**Reaching a target electron affinity in CaAl2O4 (P2_1/m) by adjusting the thickness of a film with (010) faces**

We want to find the thickness of a film with (010) faces at which CaAl2O4 (P2_1/m) has an electron affinity of 1.029 eV, give or take 0.010 eV. To find it, we run r2SCAN calculations in VASP 6.6.1. The available settings are limited to 3.8, 5.7, 7.5 and 9.4 Å.

The first run, at 9.4 Å, gives 0.974 eV.

The value from the first run, made at one end of the range of settings, is too low. The remaining candidates all lie on one side of it. Taking 7.5 Å next, we get 1.023 eV.

The result is close enough to the target, so we are done after two runs.